The target is a mean nearest-neighbour distance of 2.4640 Å for MgZn3Se4 (P3m1), with a tolerance of 0.0010 Å. The biaxial strain in the (0001) plane is varied, and each setting is calculated with PET-OMAD-S in UPET. Only the values 0, +1.5, +3 and +4.5 % can be sampled in the calculations.

A first run at 0 % yields 2.4528 Å. The last value was too low. It is known that stretching a crystal usually moves its atoms apart. This points to +3 % as the next setting. The run gave 2.4682 Å. The last two runs, joined by a straight line, point to about +2.2 %. At +1.5 %, the nearest available setting, the result is 2.4612 Å. None of the available settings fits. The target of 2.4640 Å lies between the results of the neighbouring settings +1.5 % and +3 %. Neither is close enough. The best is +1.5 %, which gives 2.4612 Å. By a straight line, the target would be reached at about +2.1 %.